### Which pressure gives YScAlN3 (P2/c) the wanted lattice parameter a

The target is a lattice parameter a of 7.6425 Å for YScAlN3 (P2/c), within 0.0080 Å, and the setting to find is the pressure. The runs used PBEsol in VASP 6.6.1. Settings other than 0, 5, 10 and 15 GPa cannot be run.

At 0 GPa, the first run gives 7.7534 Å.

The value so far is too high. Since pressure usually shortens the lattice parameters, the next run was 10 GPa, which gave 7.6414 Å.

This lies within the tolerance of the target, which ends the search.

By interpolation, the exact target of 7.6425 Å lies at about 9.90 GPa.